Problem: which of 9 crystals of three elements has a density of 5.4 g/cm³ within 0.2 g/cm³? The density is calculated one candidate at a time with PBE in VASP.

Known mean atomic mass of the candidates:

```
candidate          mean atomic mass (u)
K2IBr (R-3m)                       71.2
SnPb5Se6 (P4/mmm)                 135.7
CdHg5Te6 (Cm)                     156.7
Be3Te2S (Cmc2_1)                   52.4
Hf2SnS3 (P6/mmm)                   95.3
Zr3SiO8 (Pm-3m)                    35.8
Ti2Te2S (P-3m1)                    76.6
NbPbI (P6_3/mmc)                  142.3
K3SbI (Pm-3m)                      73.2
```

Among crystals of three elements, a higher mean atomic mass has in earlier results mostly gone with a higher density. The choice of candidates follows this rule. Starting with SnPb5Se6, the calculated density is 7.6 g/cm³. Since the value lies above the target, Hf2SnS3 is chosen for its lower mean atomic mass of 95.3 u. It yields 6.8 g/cm³. The result exceeds the target. The next candidate has a lower mean atomic mass: K2IBr (71.2 u), giving 2.8 g/cm³. From a straight line through the two latest results, the mean atomic mass sought is about 86.9 u, so Ti2Te2S, whose mean atomic mass of 76.6 u is nearest among those remaining, is calculated next. It gives 5.5 g/cm³. Ti2Te2S meets the target with 5.5 g/cm³.